**Finding the share of Si replaced by Ge that gives ZrPtSi2 (Pmma) the formation energy we want**

We run MACE with MACE-MPA-0 on ZrPtSi2 (Pmma) and change the share of Si replaced by Ge until the formation energy lands on −0.6269 eV/atom, within 0.0040 eV/atom. Here the calculations cover 0, 25, 50, 75 and 100 % and no other settings.

We begin with 25 %, which gives −0.6588 eV/atom.

We need a higher value but can't tell the direction from one run, so we check 75 %. It gives −0.6279 eV/atom. That falls inside the tolerance around the target, and we are done after two runs.